Crystals that contain gallium: selection by maximum zone-centre phonon frequency without LO shift

Among 13 crystals that contain gallium, we look for one with a maximum zone-centre phonon frequency without LO shift of 593.9 cm⁻¹ ± 20.0 cm⁻¹. Candidates are calculated one by one with MACE-MPA-0 in MACE. Each candidate's volume per atom, as found in earlier calculations, is given in the table.

| candidate | structure | volume per atom (Å³) |
|---|---|---|
| YGa2In3N6 | P3m1 | 12.3 |
| YScGa2O6 | P2_1/c | 12.2 |
| Al2GaB3Sb6 | P3m1 | 23.7 |
| AlGa3Sb2N2 | Cm | 19.1 |
| GaBSbN | P3m1 | 15.9 |
| GaFeBi2O6 | R3 | 12.9 |
| GaTlP2 | R3m | 24.2 |
| Ga2In5N7 | R3m | 14.9 |
| Ta2Ga | P6_3/mmc | 17.0 |
| Ga2Cd3Pt3 | Pmm2 | 18.4 |
| Ga3In2Sb5 | Imm2 | 32.2 |
| GaPb2SbO6 | P4/mmm | 13.2 |
| GaIn3Cu4O8 | P-3m1 | 13.6 |

For crystals that contain gallium, a larger volume per atom has mostly gone with a lower maximum zone-centre phonon frequency without LO shift in earlier results, and the choice follows this.

Starting with Ta2Ga, the calculation gives 216.5 cm⁻¹. Since the value is too low, the next candidate has a smaller volume per atom: YScGa2O6, with 12.2 Å³. Result: 666.3 cm⁻¹. The last two results give a linear estimate of about 13.0 Å³ for the volume per atom. Among the rest, GaFeBi2O6 (12.9 Å³) is nearest. It gives 598.0 cm⁻¹. With this result the target 593.9 cm⁻¹ is met, and this crystal is the answer.